## Target minimum direct gap for GaIn3O6 (R3): search over biaxial strain in the (0001) plane

The search looks for the biaxial strain in the (0001) plane that brings the minimum direct gap of GaIn3O6 (R3) to 3.111 eV within 0.008 eV, using HSE06@PBE calculations in GPAW 26.7.0. The structures were relaxed beforehand with PBEsol. The available settings are -1.5, -0.75, 0, +0.75 and +1.5 %. Runs at other settings are not possible.

Starting at 0 %, the result is 3.038 eV. To find the direction from a result that is too low, a second run is made at -1.5 %, giving 3.127 eV. The target lies between the results at -1.5 % and 0 %, so the next run is at -0.75 %, between them. It gives 3.087 eV. The target 3.111 eV lies between the results for the neighbouring settings -1.5 % and -0.75 %, but neither is within the tolerance. The closest is -1.5 %, with 3.127 eV. A straight line between the two results reaches the target at about -1.20 %.